## Finding the pressure at which Pt3Te2Se4 (C2/m) reaches a target lattice parameter a

Using UPET 0.3.1 with PET-MAD-S 1.6, the search determines the pressure at which the lattice parameter a of Pt3Te2Se4 (C2/m) equals 6.671 Å, within a tolerance of 0.001 Å. No runs can be made between the listed settings, which are 0, 0.5, 1 and 1.5 GPa.

At 0 GPa, the starting point, the result is 6.680 Å. The value obtained so far is too high. Because pressure usually shortens the lattice parameters, the search moves to 1 GPa, which gives 6.672 Å. This meets the target within the allowed tolerance, and the search ends with two runs in total.